Target: mean nearest-neighbour distance of GaAlAs2 (P3m1) equal to 2.444 Å (tolerance 0.001 Å). Varied: pressure. Method: PBE+D3(BJ), GPAW 26.7.0. Runs exist for 0, 0.5, 1, 1.5 and 2 GPa only. Other settings are not covered.

Starting value: 2.460 Å at 0 GPa. Value so far: too high. Physically, pressure usually brings the atoms closer together. The search therefore moves to 0.5 GPa, with the result 2.454 Å. The last two runs, joined by a straight line, give an estimate of 1.33 GPa. At 1.5 GPa, the nearest setting available, the result is 2.444 Å. This value meets the target within the tolerance, and the search is finished after three runs.